Among 10 barium-doped crystals, we are looking for one whose maximum gap near the Fermi level is 1.747 eV, to within 0.200 eV. Each candidate is calculated in turn with PBEsol in VASP.

Earlier calculations provide the change in volume per atom of every candidate, as listed here.

```
candidate  crystal structure                      defect  change in volume (%)
CsKSI3Br3                R3m  Ba-doped, cell of 36 atoms                 -3.31
RbYS2                   R-3m  Ba-doped, cell of 28 atoms                 -1.63
K3GaO3                  C2/m  Ba-doped, cell of 28 atoms                  3.45
NaF                rock salt  Ba-doped, cell of 32 atoms                 10.46
CsRbPtI6               F-43m  Ba-doped, cell of 36 atoms                 -2.53
CsF                rock salt  Ba-doped, cell of 32 atoms                  1.29
KCl                rock salt  Ba-doped, cell of 32 atoms                  3.56
Mg2C3                   Pnnm  Ba-doped, cell of 30 atoms                  5.92
KMgP                  P4/nmm  Ba-doped, cell of 24 atoms                  0.27
Sr3Sc2O6              I4/mmm  Ba-doped, cell of 33 atoms                  1.64
```

Earlier results for barium-doped crystals show that those with a larger change in volume per atom mostly have a larger maximum gap near the Fermi level as well. We use this to guide the choice among the candidates. The first candidate is Ba-doped Sr3Sc2O6, and its maximum gap near the Fermi level comes out at 2.375 eV. The value lies above the target, so we turn to Ba-doped KMgP, whose change in volume per atom of 0.27 % is smaller. It comes out at 1.668 eV. That makes this crystal the one we wanted, and the search is done.